The question considered is which biaxial strain in the (001) plane brings the in-plane stress of PbBr2 (rutile) to -0.12 GPa, with a tolerance of 0.02 GPa. It is answered by MACE-MPA-0+D3(BJ) calculations in MACE 0.3.16. Results exist for the settings -1, -0.5, +0.5 and +1 % only. Intermediate settings were not computed.

At -1 %, the initial calculation yields -0.24 GPa. As more stretching needs more tensile stress, and the value obtained so far was too low, the search continued with -0.5 %. The result was -0.12 GPa. With this result the target of -0.12 GPa is met within the tolerance, and the search ends.